The aim is to find the biaxial strain in the (001) plane that brings the density of Mg3ZnO4 (C2/m) to 4.60 g/cm³, within 0.01 g/cm³. This is done by a sequence of calculations with rigid-ion Morse in LAMMPS. The settings open to calculation are restricted to -3.6, -2.4, -1.2 and 0 %.

The starting point is −3.6 %, for which 4.67 g/cm³ is found.

Because the current result is too high and stretching a crystal usually lowers its density, the search proceeds to −2.4 %. The value found there is 4.60 g/cm³.

Since this falls within the tolerance, the search is complete, two runs having been made.